**Search among crystals that contain hafnium for a target effective electron mass**

Which of 12 crystals that contain hafnium has an effective electron mass of 1.4 mₑ, within 0.1 mₑ? Candidates are calculated one by one, using r2SCAN in GPAW 26.7.0.

For each candidate, the band gap from previous calculations is tabulated below.

\begin{tabular}{lrr}
\hline
candidate & structure & band gap (eV) \\
\hline
Ba2HfTiO6 & Pmm2 & 2.74 \\
HfSnO4 & Cc & 4.48 \\
Zr2HfSiO8 & Pm & 3.38 \\
Zr3HfO8 & P-4m2 & 4.73 \\
HfPtSi & half-Heusler & 1.40 \\
Hf2SiGeO8 & I-4 & 5.21 \\
HfTiO4 & C2/m & 3.67 \\
BaSc2HfO6 & P4/mmm & 1.89 \\
Hf2SiPbO8 & Pm & 2.02 \\
HfSiGeSnO8 & I-4m2 & 1.51 \\
HfTiSn2S8 & C2/m & 0.52 \\
Ba3HfSn2O9 & Cmmm & 2.89 \\
\hline
\end{tabular}

Earlier results for crystals that contain hafnium show that those with a larger band gap mostly have a larger effective electron mass. This guides the choice of candidates.

First candidate: Zr3HfO8, giving an effective electron mass of 0.9 mₑ.

The value falls short of the target. We therefore moved to Hf2SiGeO8, whose band gap is larger at 5.21 eV, and obtained 1.4 mₑ.

This crystal meets the requirement, and no further candidates need checking.